**A target minimum direct gap among crystals that contain lead**

Using GPAW 26.7.0 with PBEsol, the workflow calculates the minimum direct gap of 9 crystals that contain lead one by one until it finds a value of 0.579 eV, within 0.100 eV. The geometries entering the workflow had already been relaxed using PBE, not the method of the property calculations.

For all candidates the mean atomic mass is known in advance, as the following table shows.

\begin{tabular}{lr}
\hline
candidate & mean atomic mass (u) \\
\hline
Sr2SnPbO6 (C2/m) & 59.71 \\
Pb4Te2SeS (P2/m) & 149.38 \\
SnPbB2O6 (R-3) & 44.35 \\
CdPb2Te2Se (P-3m1) & 143.50 \\
HfTi2Pb3O9 (P4/mmm) & 69.32 \\
Pb4Te2SeS (Pmm2) & 149.38 \\
SrHf2PbO6 (P4/mmm) & 74.78 \\
TaAlPb2O6 (P4/mmm) & 71.83 \\
CaAl4PbTe8 (P422) & 98.29 \\
\hline
\end{tabular}

The choice is guided by earlier results for crystals that contain lead, where the minimum direct gap is mostly smaller when the mean atomic mass is higher.

1. The first candidate is SnPbB2O6, whose minimum direct gap comes out as 3.630 eV.
2. With the last result too high, Pb4Te2SeS (P2/m) is chosen next for its higher mean atomic mass of 149.38 u. Its calculation gives 0.496 eV.

With this value the crystal meets the requirement, and no further candidates need to be calculated.